The aim is to find the biaxial strain in the (111) plane at which the volume per atom of Li3Sb (Fm-3m) equals 17.7 Å³ to within 0.1 Å³. Calculations were performed with PBEsol in SIESTA. Within this data set, the setting takes the values -2.4, -1.2, 0, +1.2 and +2.4 % only.

At -2.4 %, the first calculation yields 16.5 Å³. The value obtained so far is too low, and stretching a crystal usually gives it more volume. The search therefore moved to 0 %, where the result is 17.3 Å³. A linear estimate based on the last two runs gives about +1.2 %. Of the available settings, +1.2 % is closest. It yields 17.7 Å³. This is within the tolerance, and the search ends after three runs.